The aim is to find, by calculation with PBEsol in Quantum ESPRESSO, the pressure for which the mean nearest-neighbour distance of TiMoCN (R3m) equals 2.0960 Å within 0.0009 Å. Calculations are available at 0, 3, 6 and 9 GPa and at no other settings.

A first calculation is made at 0 GPa and returns 2.1082 Å. It is known that pressure usually brings the atoms closer together. Given a value that is too high, the search turns to 3 GPa, where the result is 2.1018 Å. According to a straight line through the two most recent results, the target lies at about 5.7 GPa. Since the nearest setting available is 6 GPa, the next run is made there and gives 2.0957 Å. This lies within the tolerance of the target, and the search ends after three runs.